We look for a density of states near the Fermi level of 0.517 states/eV per atom, within 0.010 states/eV per atom, among 12 crystals of space group Pm. Each candidate is calculated in turn with LAK in VASP 6.6.1. For every candidate the mean atomic mass is known in advance. It is given in the table below.

<table>
<tr><th>candidate</th><th>mean atomic mass (u)</th></tr>
<tr><td>NiPdPt2Si4</td><td>83.45</td></tr>
<tr><td>ZrNb3Si4</td><td>60.29</td></tr>
<tr><td>Pd2PtIrSi4</td><td>89.06</td></tr>
<tr><td>PdPtIr2Si4</td><td>99.78</td></tr>
<tr><td>HfNb3Si3Ge</td><td>76.76</td></tr>
<tr><td>ZrTi3Si4</td><td>43.40</td></tr>
<tr><td>PdPt3Si4</td><td>100.50</td></tr>
<tr><td>HfTi2Ni2Si3</td><td>59.48</td></tr>
<tr><td>CoPt3Si3Ge</td><td>100.13</td></tr>
<tr><td>Hf2Ni2Si3Ge</td><td>78.91</td></tr>
<tr><td>Zr2Ni2Si3Ge</td><td>57.09</td></tr>
<tr><td>TiCoPt2Si4</td><td>76.16</td></tr>
</table>

Among crystals of space group Pm, a higher mean atomic mass has mostly gone with a lower density of states near the Fermi level in earlier results. The search uses this to pick candidates.

Candidate 1 is CoPt3Si3Ge. The calculation gives 0.284 states/eV per atom.

The result is too low. We move to a crystal with a lower mean atomic mass, HfNb3Si3Ge (76.76 u), which gives 0.516 states/eV per atom.

So this crystal meets the target 0.517 states/eV per atom, and no further candidates need to be checked.